**The shear strain between [110] and [001] that brings ZnTe (zinc blende) to a chosen mean nearest-neighbour distance**

At what shear strain between [110] and [001] does the mean nearest-neighbour distance of ZnTe (zinc blende) reach 2.6169 Å, within 0.0008 Å? Calculations with PBEsol in VASP answer the question. Runs were possible at a fixed set of values, namely 0, +1.5, +3 and +4.5 %.

The first run, at 0 %, gives 2.6278 Å. The first result, from an end of the range, was too high. All remaining settings lie on one side of it. The next choice is +1.5 %. That run returns 2.6220 Å. The last two runs define a straight line. It hits the target at roughly +2.8 %. At +3 %, the nearest setting, the value is 2.6164 Å. That counts as a match for 2.6169 Å. The search stops after three runs.

The table below lists every run described above, in the order in which it was made.

<table>
<tr><th>strain (%)</th><th>mean nearest-neighbour distance (Å)</th></tr>
<tr><td>0</td><td>2.6278</td></tr>
<tr><td>1.5</td><td>2.6220</td></tr>
<tr><td>3</td><td>2.6164</td></tr>
</table>